The question was at which strain along [1-100] under uniaxial stress the density of WS2 (P6_3/mmc) reached 7.68 g/cm³, within 0.01 g/cm³. We answered it with rev-vdW-DF2 calculations in VASP. The available settings were -1, 0, +1 and +2 %. No others could be used.

A first run at 0 % came out at 7.63 g/cm³. Stretching a crystal usually lowers its density. The value so far was too low, so this fixed the side to search. We ran -1 % and obtained 7.68 g/cm³. The result was close enough to the target of 7.68 g/cm³. The search ended after two runs.